### Looking through crystals that contain titanium for a given volume per atom

We have 9 crystals that contain titanium and want one whose volume per atom is 16.573 Å³, give or take 0.200 Å³. We calculate the volume per atom for one candidate after another with LDA in SIESTA 5.4.2.

Here is the mean atomic mass for all the candidates, known before we begin:

| candidate | structure | mean atomic mass (u) |
|---|---|---|
| ZrTi2N3 | C2/c | 38.16 |
| ZrTiN2 | P4/mmm | 41.78 |
| TiNiGe2 | Pmn2_1 | 62.95 |
| BaSrHfTiO6 | F-43m | 54.73 |
| TiCu | P4/nmm | 55.71 |
| Ti3In | Cu3Au type | 64.61 |
| TiC | WC type | 29.94 |
| HfTi2MoC4 | C2/m | 52.28 |
| TiSiGe | Fdd2 | 49.53 |

We lean on a trend from earlier results. In crystals that contain titanium, the ones with a higher mean atomic mass mostly show a larger volume per atom, and that tells us where to look. We try TiCu first and find 13.317 Å³. Too low. We move to a higher mean atomic mass and take Ti3In, whose mean atomic mass is 64.61 u. It gives 16.866 Å³. We take a linear estimate through the last two results: a mean atomic mass of about 63.88 u. The best match left is TiNiGe2, at 62.95 u, which gives 14.093 Å³. Look at what the three runs give us. Together with the search rule, they say the crystal we want has a mean atomic mass between 62.95 u and 64.61 u, with 16.573 Å³ as the aim. No candidate we have not tried yet lands in that range, so the search stops here. The nearest value belongs to Ti3In, at 16.866 Å³.